This section looks for one among 11 crystals that contain antimony with a maximum zone-centre phonon frequency without LO shift of 172.1 cm⁻¹, within 20.0 cm⁻¹. Candidates are calculated one at a time with PBE+D3 in CP2K 2026.2.

Below, the mean nearest-neighbour distance of each candidate is given. All values stem from earlier calculations.

| candidate | structure | mean nearest-neighbour distance (Å) |
|---|---|---|
| AlGaIn2Sb4 | P-4m2 | 2.740 |
| GaBSbAs | R3m | 2.242 |
| AlSb | wurtzite | 2.682 |
| Al2SbAs | P-4m2 | 2.549 |
| Ga2InSbN2 | P3m1 | 2.143 |
| In2SbAs | P-4m2 | 2.734 |
| GeSn2Sb | Cm | 2.862 |
| InAlSb2 | R3m | 2.724 |
| Al4SbAs3 | P-43m | 2.512 |
| BaSb2 | P6/mmm | 3.260 |
| Sb2Se3 | R-3m | 2.864 |

Earlier results for crystals that contain antimony show that those with a larger mean nearest-neighbour distance mostly have a lower maximum zone-centre phonon frequency without LO shift. This guides the choice.

1. The first candidate is Al2SbAs. Its maximum zone-centre phonon frequency without LO shift comes out as 356.8 cm⁻¹.
2. Since this is too high, Sb2Se3 is chosen next. Its mean nearest-neighbour distance, 2.864 Å, is larger. It gives 205.5 cm⁻¹.
3. The value is too high. So the search moves to a larger mean nearest-neighbour distance. The next candidate is BaSb2 (3.260 Å), which gives 95.1 cm⁻¹.

The wanted mean nearest-neighbour distance lies between 2.864 Å and 3.260 Å, judging by the results and the rule that guided the search. No untried candidate falls in this range. The search therefore ends here, after three runs. The closest value was 205.5 cm⁻¹, for Sb2Se3.